A target minimum direct gap sought across sheets that contain selenium

This entry documents a search among 11 sheets that contain selenium for a minimum direct gap of 1.61 eV (tolerance 0.04 eV), evaluating candidates individually with PBE+D3(BJ) in GPAW 26.7.0. The mean nearest-neighbour distance of each candidate is known from earlier calculations and is listed below.

| candidate | form | mean nearest-neighbour distance (Å) |
|---|---|---|
| Sc2BiSbTe2Se4 | single layer | 2.800 |
| Ga4TeSe2S | single layer | 2.462 |
| GaTlTeSe | single layer | 2.670 |
| ZrHf2Se2S4 | 2 layers | 2.570 |
| HfSe2 | parallel, Se over a deeper Se | 2.672 |
| ScSbTeSe2 | single layer | 2.800 |
| Bi4Te2Se3S | single layer | 2.921 |
| Bi2Se2S | parallel, Se over S | 2.874 |
| WMoTe2Se2 | 2 layers | 2.611 |
| GaInSeS | parallel, Se over In | 2.508 |
| Ga8Se5S3 | single layer | 2.412 |

Among sheets that contain selenium, a larger mean nearest-neighbour distance has mostly gone with a smaller minimum direct gap in earlier results, and the search uses this as a guide. Calculated first, ZrHf2Se2S4 has a minimum direct gap of 0.88 eV. Too low, so the search moves to a smaller mean nearest-neighbour distance. Ga4TeSe2S, with 2.462 Å, gives 1.48 eV. A straight line through the last two results puts the target at a mean nearest-neighbour distance of about 2.439 Å. Of the remaining candidates, Ga8Se5S3 comes nearest (2.412 Å) and gives 2.29 eV. The search ended without a match. Taken together, the results so far and the search rule place the wanted crystal at a mean nearest-neighbour distance between 2.412 Å and 2.462 Å, but none of the untried candidates falls in that range. The closest result was that of Ga4TeSe2S, at 1.48 eV.